**Selection by electronic permittivity within a set of crystals that contain calcium**

Using r2SCAN in the unnamed code, we calculated the electronic permittivity for one candidate at a time in order to find which of 12 crystals that contain calcium reaches 2.21 within 0.08. The band gap of each candidate, as obtained in earlier calculations, appears in the table below.

<table>
<tr><th>candidate</th><th>band gap (eV)</th></tr>
<tr><td>Sr2CaMgF8 (I4/mmm)</td><td>7.02</td></tr>
<tr><td>Ca3MgSe4 (Imm2)</td><td>2.60</td></tr>
<tr><td>CaMgCdO3 (C2/m)</td><td>2.20</td></tr>
<tr><td>Ca2MgS3 (Cc)</td><td>4.04</td></tr>
<tr><td>SrCa3Nb2O9 (P-3m1)</td><td>3.49</td></tr>
<tr><td>Ca3PbF8 (Pm-3m)</td><td>5.50</td></tr>
<tr><td>Ba4CaO5 (I4/m)</td><td>2.57</td></tr>
<tr><td>CaHfF6 (Fm-3m)</td><td>8.25</td></tr>
<tr><td>SrCa2O3 (Immm)</td><td>3.38</td></tr>
<tr><td>CaMg3Se4 (Cm)</td><td>3.19</td></tr>
<tr><td>Ca2PH3O6 (P-62m)</td><td>2.06</td></tr>
<tr><td>CaMg2Hg3O6 (C2/m)</td><td>2.56</td></tr>
</table>

Among crystals that contain calcium, earlier results show that a larger band gap generally goes with a lower electronic permittivity. This trend guided the choice of candidates. The initial candidate was Ca2PH3O6, whose electronic permittivity came out at 2.98. The result lies above the target. The next candidate, Ca2MgS3, has a larger band gap (4.04 eV) and gave 3.56. Ca2MgS3 did not follow the expected trend and moved the result away from the target. Since the band gap evidently does not account for everything, further candidates were calculated. Since the value was too high, Sr2CaMgF8 was calculated next, its band gap of 7.02 eV being larger. The result was 2.17. This crystal thus satisfies the target of 2.21 and concludes the search.